**Finding the strain along [010] under uniaxial stress at which NbAsP (Cm) reaches a target density**

The question is at which strain along [010] under uniaxial stress the density of NbAsP (Cm) reaches 6.635 g/cm³, within 0.004 g/cm³. This can be answered with calculations using PBEsol in VASP. Runs can be set up at -2.25, -1.5, -0.75 and 0 %, but not at any setting other than these.

At 0 % the result is 6.605 g/cm³.

The value so far is too low. Since stretching a crystal usually lowers its density, the next setting to try is −1.5 %, which gives 6.663 g/cm³.

Fitting a straight line to the last two runs gives roughly −0.78 %. Taking the nearest available setting, −0.75 %, the result is 6.635 g/cm³.

That falls within the tolerance around the target, which ends the search.